### Controlling the lattice parameter a of Si2SnC (R3m) with the pressure

We want to find the pressure at which the lattice parameter a of Si2SnC (R3m) reaches 3.0335 Å, within 0.0060 Å. To answer this, we run rev-vdW-DF2 calculations in VASP. Only the following settings can be computed: 0, 2, 4 and 8 GPa.

We begin at 0 GPa, which gives 3.0868 Å. The result is too high. Physics helps with the next choice here: pressure usually shortens the lattice parameters. Following this, we move to 4 GPa, which gives 3.0499 Å. The last step went the right way but not far enough, so we go further, to 8 GPa. This gives 3.0184 Å. The search ends without a matching setting. The settings 4 GPa and 8 GPa are neighbours, and the target of 3.0335 Å lies between their results, but neither result falls within the tolerance. The closer of the two is 8 GPa, with 3.0184 Å. A straight line between the two results would reach the target at about 6.1 GPa.